Finding the biaxial strain in its plane at which Sn2SO (single layer) has the wanted minimum direct gap

At which biaxial strain in its plane does Sn2SO (single layer) reach a minimum direct gap of 1.601 eV, within 0.010 eV? We settle this with PBE calculations done in FLEUR MaX-R8.1. Before these calculations, the structures had already been relaxed with PBEsol. We can run the calculation at -2, -1, 0, +1 and +2 %, but not at settings between these values.

Our first calculation was done at +1 %. It gives 1.686 eV.

Too high, and with one run we do not know in which direction to change the setting. The second run, at 0 %, gives 1.607 eV.

The value is within the tolerance, and we stopped the search at this point, after two runs in total.